The following runs, performed with PBEsol in CP2K, seek the pressure that brings the lattice parameter c of HfVSiC (R3m) to 18.984 Å, with a tolerance of 0.040 Å. Calculations are available only at the following settings: 0, 5, 10 and 20 GPa.

At 0 GPa, the initial calculation yields 19.309 Å. So far the result is too high. It is known that pressure usually shortens the lattice parameters. The search therefore moves to 5 GPa, which yields 19.176 Å.

The straight line defined by the last two runs meets the target at approximately 12.2 GPa. The next run is therefore made at 10 GPa, the nearest available setting, giving 19.058 Å. The direction of the last step was correct, but its size was too small. Continuing in the same direction, the run at 20 GPa gives 18.850 Å. Between the neighbouring settings 10 GPa and 20 GPa the result passes the target of 18.984 Å, but neither setting comes within the tolerance. The setting 10 GPa gives the closest value, 19.058 Å. Interpolating linearly, the target would be reached at roughly 13.6 GPa.